## Pressure as a route to a target density in Al2Au (antifluorite)

At what pressure does the density of Al2Au (antifluorite) reach 7.595 g/cm³ within 0.020 g/cm³? Runs with PBE in ABINIT settle this. Calculations are available only at 0, 1.5, 3 and 6 GPa, so the answer must be chosen from these settings.

The search begins at 0 GPa with a value of 7.490 g/cm³. It is known that pressure raises the density. The present value is too low, so the search moves to 1.5 GPa and obtains 7.593 g/cm³. The target of 7.595 g/cm³ is thereby reached within the tolerance, after two runs in total.